The biaxial strain in the (0001) plane that gives VReTe2S2 (P-6m2) a chosen in-plane stress

The task is to find a biaxial strain in the (0001) plane for VReTe2S2 (P-6m2). At that biaxial strain in the (0001) plane, the in-plane stress should be 1.4 GPa, within 0.3 GPa. Calculations with PBE+D3(BJ) in GPAW answer this. The settings at which a calculation may be performed are restricted to -1.5, -0.75, +0.75 and +1.5 %.

A first calculation at -1.5 % gives -3.3 GPa.

So far the result was too low. It is known that more stretching needs more tensile stress. That pointed to +0.75 % as the next setting. The run gave 1.4 GPa. This result is within the tolerance. In total the search used two runs.